## Finding the share of Te replaced by Se that gives Li3TlTe3 (Pm-3m) a chosen mean nearest-neighbour distance

This section looks for the share of Te replaced by Se that gives Li3TlTe3 (Pm-3m) a mean nearest-neighbour distance of 2.833 Å, allowing a tolerance of 0.010 Å. The calculations were carried out with PBE in GPAW. In practice, runs were possible at the following settings and no others: 0, 33.3, 66.7 and 100 %.

I started at 33.3 %, which gives 2.882 Å. The value is above the target, but with only one result the direction is unclear, so I tried 100 % next, which gives 2.794 Å.

A linear estimate from the last two runs puts the target at roughly 70 %, so the next run was at 66.7 %, the closest setting available. It gives 2.828 Å. This is within the tolerance: 66.7 % gives 2.828 Å, so three runs were enough to reach 2.833 Å.